**Adjusting the density of NbN (WC type) by biaxial strain in the (0001) plane**

This section follows a search for the biaxial strain in the (0001) plane at which the density of NbN (WC type) equals 8.244 g/cm³ within 0.020 g/cm³, using PBE in VASP. It is worth keeping in mind that the runs are limited to a fixed set of settings, namely -2.4, -1.6, -0.8 and 0 %.

The first run, at 0 %, gives 8.123 g/cm³.

Our current result is too low. We know from physics that stretching a crystal usually lowers its density. This points to -0.8 % as the next setting, and the calculation gives 8.232 g/cm³. The result therefore meets the target of 8.244 g/cm³ within the tolerance, and we end the search.